Setting pressure so that OsO2 (rutile) has the wanted density

Which pressure gives OsO2 (rutile) a density of 11.84 g/cm³, within 0.01 g/cm³? Each run is a PBEsol calculation in VASP. Calculations can be done at 0, 2.5, 5 and 7.5 GPa only.

Run 1 at 0 GPa yields 11.56 g/cm³. The value so far is too low. Since pressure raises the density, the next setting is 5 GPa, which gives 11.75 g/cm³. The last two points put the target near 7.4 GPa on a straight line. Run at 7.5 GPa, the nearest available, gives 11.84 g/cm³. That lies close enough to the target of 11.84 g/cm³, and the search stops here after three runs.

All runs described above are listed below in the order in which they were made.

```
pressure (GPa)  density (g/cm³)
0                         11.56
5                         11.75
7.5                       11.84
```